Which biaxial strain in the (10-10) plane gives Sc (hcp) a volume per atom of 24.596 Å³, within 0.040 Å³? This is determined with MACE-MPA-0 in MACE. The settings open to calculation are 0, +0.75, +1.5 and +2.25 %, and no others.

Starting at +1.5 % gives 24.841 Å³. The current value is too high. It is known that stretching a crystal usually gives it more volume. The next setting is therefore +0.75 %, giving 24.580 Å³. This is within the tolerance. The search is complete after two runs.